## Tuning the strain normal to the plane of Si5SnC6 (P3m1) through the biaxial strain in the (0001) plane

At what biaxial strain in the (0001) plane does the strain normal to the plane of Si5SnC6 (P3m1) reach 0.41 %, within 0.08 %? Calculations with MACE-MPA-0 in MACE answer the question. The calculations could be run only at -2.4, -1.2, +1.2 and +2.4 %.

At +2.4 %, the first calculation yields -0.76 %. A known effect guides the next step: a crystal that is stretched in a plane usually gets thinner across it. The value so far is too low. So the search moves to +1.2 %. That run gives -0.39 %. A linear estimate from the last two runs puts the target near -1.4 %. We run at -1.2 %, the nearest setting. The result is 0.44 %. This meets the target closely enough, and the search ends.